## Finding the biaxial strain in the (001) plane that gives YAl3O6 (C2/m) a chosen band gap

We seek the biaxial strain in the (001) plane at which YAl3O6 (C2/m) has a band gap of 5.642 eV, to within 0.010 eV, and we use r2SCAN in VASP to find it. Our calculations admit no settings other than -3.6, -2.4, -1.2 and 0 %.

The first run, at 0 %, gives 5.326 eV.

An extreme setting starts the search, and its result falls short of the target. This leaves candidates on one side only. Among them, -2.4 % comes next and gives 5.608 eV.

We continue in the same direction, since the last step does not go far enough, and run at -3.6 %. This gives 5.645 eV.

The value falls within the tolerance, which concludes the search.

To reach exactly 5.642 eV, interpolation between the runs suggests about -3.50 %.